Candidates from 10 crystals of three elements are calculated one by one with r2SCAN in VASP 6.6.1 until one has a formation energy of -0.454 eV/atom within 0.090 eV/atom.

For all candidates, the mean atomic mass is known beforehand and listed below.

```
candidate         mean atomic mass (u)
AlWB (Cmcm)                      73.88
Ta2WB6 (R-3m)                    67.84
MgMoO4 (I4_1/a)                  30.71
Al3NiCu2 (Fmm2)                  44.46
GaCuTe2 (I-42d)                  97.12
CaCo2O4 (Pnma)                   31.71
V2Si2O7 (Fd-3m)                  24.55
GaAuS2 (R-3m)                    82.70
In2TeO2 (I4/mmm)                 77.85
YScN2 (C2)                       40.47
```

Previous results for crystals of three elements link a higher mean atomic mass mostly to a higher formation energy, and the choice is based on this. The first candidate, MgMoO4, gives -2.469 eV/atom. Being too low, the result calls for a higher mean atomic mass. GaAuS2, with 82.70 u, gives -0.504 eV/atom. This result is within tolerance of the target, so this is the crystal sought.